Among 12 crystals of space group P6_3/mmc that contain lead, I looked for one with a maximum atomic spin moment of 2.19 μB within 0.20 μB, calculating the maximum atomic spin moment with PBE in VASP for one candidate at a time.

Table 1 lists the volume per atom of each candidate, taken from earlier calculations.

```json
[
  {"candidate": "PrAuPb", "volume per atom (Å³)": 26.75},
  {"candidate": "Fe6Sn3PbC", "volume per atom (Å³)": 15.50},
  {"candidate": "GdCuPb", "volume per atom (Å³)": 23.55},
  {"candidate": "Nb2Co3Pb", "volume per atom (Å³)": 14.94},
  {"candidate": "Mn6Sn3PbC", "volume per atom (Å³)": 16.09},
  {"candidate": "GdHgPb", "volume per atom (Å³)": 27.52},
  {"candidate": "GdMnPb", "volume per atom (Å³)": 23.94},
  {"candidate": "GdAgPb", "volume per atom (Å³)": 25.55},
  {"candidate": "GdInPb", "volume per atom (Å³)": 28.75},
  {"candidate": "GdZnPb", "volume per atom (Å³)": 24.76},
  {"candidate": "MnPbO3", "volume per atom (Å³)": 13.15},
  {"candidate": "LaCrPb", "volume per atom (Å³)": 27.40}
]
```

Among crystals of space group P6_3/mmc that contain lead, a larger volume per atom has in earlier calculations mostly gone together with a larger maximum atomic spin moment, and I relied on this to choose the next candidate.

I began with GdInPb and found a maximum atomic spin moment of 6.78 μB. The result lies above the target, which calls for a smaller volume per atom. I took Mn6Sn3PbC, at 16.09 Å³, and its calculation gave 2.14 μB. The crystal thus meets the criterion, and the search was complete after two runs.